Search over biaxial strain in the (0001) plane for a prescribed maximum zone-centre phonon frequency without LO shift of Cd2TeSe (R3m)

We sought the biaxial strain in the (0001) plane at which the maximum zone-centre phonon frequency without LO shift of Cd2TeSe (R3m) reaches 178 cm⁻¹, within 1 cm⁻¹, using PET-OMat-S+D3(BJ) calculations in UPET. Runs are available at -2.4, -1.2, 0, +1.2 and +2.4 % and at no other settings.

A calculation at -2.4 % gives a value of 181 cm⁻¹.

Since the first run was made at an extreme setting and the value obtained was too high, the remaining settings all lie on one side. Of these, -1.2 % is the next, and it gives 178 cm⁻¹. With the target of 178 cm⁻¹ now matched within the tolerance, the search ends after two runs.